# Biaxial strain in the (10-10) plane as a handle on the volume per atom of ZnS (wurtzite)

The goal is to find the biaxial strain in the (10-10) plane at which the volume per atom for ZnS (wurtzite) comes to 20.202 Å³, within 0.040 Å³. I ran PBE calculations in VASP at several settings. For reference, the setup only allows runs at -1, 0, +1 and +2 %.

I started at +1 % and got 20.451 Å³. The current value is too high, and stretching a crystal usually gives it more volume. That makes -1 % the sensible next step. It gave 19.960 Å³. A straight line through the last two runs hits the target at about 0.0 %. The nearest setting available is 0 %, which gives 20.203 Å³. That sits within the tolerance of the target, so no further runs are needed. Total: three runs.